The target is a surface energy of 0.5 J/m², within 0.1 J/m², among 10 films with (101) faces that contain indium. We evaluate the candidates singly with PET-OMat-S in UPET.

Previous calculations supply the mean nearest-neighbour distance for each candidate, listed here.

```
candidate	crystal structure	film	mean nearest-neighbour distance (Å)
In2Ni(101)	I4/mcm	6.3 Å	2.614
AlIn(101)	P4/mmm	12.9 Å	2.974
Cr2In(101)	I4/mmm	8.6 Å	2.513
InTe(101)	I4/mcm	8.3 Å	2.899
La2InNi2(101)	P4/mbm	6.9 Å	2.644
La2InCu2(101)	P4/mbm	5.3 Å	2.741
MgIn(101)	P4/mmm	13.1 Å	3.148
KInTe2(101)	I4/mcm	8.5 Å	2.974
ZnIn2(101)	I4/mcm	6.6 Å	2.825
In(101)	I4/mmm	13.8 Å	3.330
```

The choice follows a trend in earlier results for films with (101) faces that contain indium: a larger mean nearest-neighbour distance usually comes with a lower surface energy.

The first candidate is La2InCu2(101), and its surface energy comes out as 0.9 J/m².

Too high. The next candidate, AlIn(101), has a larger mean nearest-neighbour distance (2.974 Å) and yields 0.3 J/m².

A linear estimate from the last two results suggests a mean nearest-neighbour distance of about 2.896 Å. Among those left, InTe(101) is nearest, at 2.899 Å. Its result is 0.3 J/m².

Too low. The next candidate, ZnIn2(101), has a smaller mean nearest-neighbour distance (2.825 Å) and yields 0.4 J/m².

That matches the target of 0.5 J/m², and the search stops after four runs.